At what strain along [100] under uniaxial stress does the static permittivity of ZrHfO4 (Cmmm) come to 32.1, to within 0.3? I looked for it with PBEsol, run in VASP 6.6.1. The runs are limited to 0, +1, +2 and +3 %.

I started at 0 %. That gives 30.3.

Since the first run already used a setting at the end of the range, there was nowhere to go but back. Its value had been too low. I moved to +1 %. That run gives 31.0.

A straight line through the last two runs reaches the target at about +2.6 %. The nearest available setting is +3 %, which gives 35.9.

The results at +1 % and +3 % bracket the target. The next run was at +2 %, in between, and gives 32.7.

No setting meets the tolerance. +1 % and +2 % are neighbours, and the target of 32.1 falls between their results. Both miss it by too much. The nearest is +2 % at 32.7. Interpolating linearly, the target would be reached near +1.6 %.